Among 11 crystals with the rock-salt structure, we look for a minimum direct gap of 2.87 eV, allowing 0.10 eV. Candidates are calculated one after another with G0W0@PBE in VASP. The geometries used here come from earlier relaxations with PBEsol.

The candidates and their known mean atomic mass are as follows.

| candidate | mean atomic mass (u) |
|---|---|
| CaS | 36.1 |
| TlI | 165.6 |
| LiF | 13.0 |
| RbBr | 82.7 |
| TlCl | 119.9 |
| NaI | 74.9 |
| MgSe | 51.6 |
| SrO | 51.8 |
| SrS | 59.8 |
| SrSe | 83.3 |
| CaO | 28.0 |

In earlier results for crystals with the rock-salt structure, candidates with a higher mean atomic mass were mostly those with a smaller minimum direct gap. This informs which one we try next. We start with CaO, which gives 6.39 eV. The result is above the target. Next is RbBr, with a higher mean atomic mass of 82.7 u, giving 6.95 eV. The result for RbBr breaks the rule of thumb, a reminder that the mean atomic mass is not the only factor. The search continues. To bring the value down, the search moves to a higher mean atomic mass and takes TlI (165.6 u), which gives 2.82 eV. This crystal fits the search, and no further candidates need to be checked.